For Si5Ge2C3 (Cm), the share of Si replaced by Ga is sought at which the lattice parameter c equals 8.474 Å to within 0.010 Å. The lattice parameter c is calculated with r2SCAN using VASP 6.6.1. The accessible settings are limited to 0, 6.67, 10 and 20 %, and the answer is therefore confined to these values.

The series began at 20 %, with a result of 8.640 Å. Because the first run was made at the extreme setting and its result was too high, the search can proceed in one direction only. The run at 6.67 % followed and gave 8.477 Å. The result agrees with the target of 8.474 Å within the tolerance, so no further runs are needed. The search took two runs.